The aim is to find, among 9 crystals that contain indium, one with a band gap of 0.277 eV, to within 0.060 eV. The band gap is calculated with r2SCAN in the unnamed code, one candidate at a time. The geometries used were relaxed with PBEsol in advance.

The mean atomic mass of each candidate is already known and is listed below.

```json
[
  {"candidate": "MgGaInO4", "structure": "R3m", "mean atomic mass (u)": 38.98},
  {"candidate": "In4Te3O3", "structure": "Cm", "mean atomic mass (u)": 89.01},
  {"candidate": "Ga4InN5", "structure": "R-3m", "mean atomic mass (u)": 46.37},
  {"candidate": "Ga3InSb2AsP", "structure": "Cm", "mean atomic mass (u)": 84.18},
  {"candidate": "In3CuAu2Sn6", "structure": "Cm", "mean atomic mass (u)": 126.18},
  {"candidate": "AlInCoNi", "structure": "I4/mmm", "mean atomic mass (u)": 64.86},
  {"candidate": "In2Co3Cu3Bi2", "structure": "Pmm2", "mean atomic mass (u)": 101.50},
  {"candidate": "Al3Ga2InAs5P", "structure": "Cm", "mean atomic mass (u)": 61.73},
  {"candidate": "In7SbAs6", "structure": "R3m", "mean atomic mass (u)": 98.22}
]
```

In crystals that contain indium, as earlier results show, a smaller band gap mostly accompanies a higher mean atomic mass. The search uses this as a guide.

First comes In2Co3Cu3Bi2. Its band gap is 0.000 eV. That is too low. The next candidate has a lower mean atomic mass: In4Te3O3 (89.01 u), which gives 0.254 eV. The result is close enough to the target, and the search among crystals stops here.